### Setting the strain along [100] under uniaxial stress to match a wanted mean nearest-neighbour distance for BaSrTi2O6 (P4mm)

Goal of this workflow: a mean nearest-neighbour distance of 2.076 Å (within 0.001 Å) for BaSrTi2O6 (P4mm), reached by adjusting the strain along [100] under uniaxial stress. Each run is an RPBE calculation in SIESTA 5.4.2. Calculations are possible at -1.2, 0, +1.2 and +2.4 %, and at no other settings.

At 0 %, the first calculation comes out at 2.083 Å. The current result is too high. It is known that stretching a crystal usually moves its atoms apart, so the search continues with −1.2 %. This gives 2.076 Å. Since the value is within the tolerance, the workflow stops at this point.